Searching crystals that contain germanium for a chosen volume per atom

Which of 11 crystals that contain germanium has a volume per atom of 21.2 Å³, within 0.5 Å³? We calculated the volume per atom one candidate at a time with PBE in VASP.

The mean atomic mass, already known for every candidate, is listed below.

| candidate | structure | mean atomic mass (u) |
|---|---|---|
| LaFeRhGe4 | Pnma | 84.03 |
| Zr6TiGeO16 | C2 | 38.49 |
| HfSiGe3SnN8 | Pm | 46.80 |
| SrNiGe | Pnma | 72.98 |
| Sc2CoGe2 | C2/m | 58.82 |
| SiGe2PbO8 | C2 | 42.38 |
| GeO | rock salt | 44.31 |
| Ti3GeO8 | Immm | 28.69 |
| HfMoGe2 | Immm | 104.92 |
| GeTe4C | C2 | 99.17 |
| Ti4Si3Ge | R3 | 43.54 |

Earlier results for crystals that contain germanium show that those with a higher mean atomic mass mostly have a larger volume per atom, which guides the choice among these candidates.

The search began with HfSiGe3SnN8, with a result of 13.7 Å³. The value is below the target, and the next candidate therefore has a higher mean atomic mass. For SrNiGe, with 72.98 u, the result is 22.9 Å³. Since the result is too high, we chose Sc2CoGe2, whose mean atomic mass is lower at 58.82 u, and obtained 17.2 Å³. Taken together, the results so far and the rule guiding the search place the wanted crystal at a mean atomic mass between 58.82 u and 72.98 u, but none of the remaining untried candidates falls in that range. The closest result was that of SrNiGe, at 22.9 Å³, so the search ends here after three runs without a match.